This exercise finds the biaxial strain in the (0001) plane giving Mg4TeSeS2 (P3m1) a band gap of 1.47 eV, within 0.02 eV. All runs are PBEsol calculations in SIESTA 5.4.2. Only the settings -2, -1, 0, +1 and +2 % are available for runs.

A first run at +2 % returns 1.59 eV. The first result, taken at an end of the range, was too high. This leaves only one direction open. Running with 0 % gives 1.44 eV. We now know the answer lies between 0 % and +2 %. At +1 % the result is 1.52 eV. The target of 1.47 eV falls between the results for 0 % and +1 %. These are neighbouring settings, and no setting between them is available. Neither result is close enough. The nearest is 0 %, with 1.44 eV, and a straight line between the two results reaches the target at roughly +0.4 %.

The table below lists all runs described above, in the order in which they were made.

| strain (%) | band gap (eV) |
|---|---|
| 2 | 1.59 |
| 0 | 1.44 |
| 1 | 1.52 |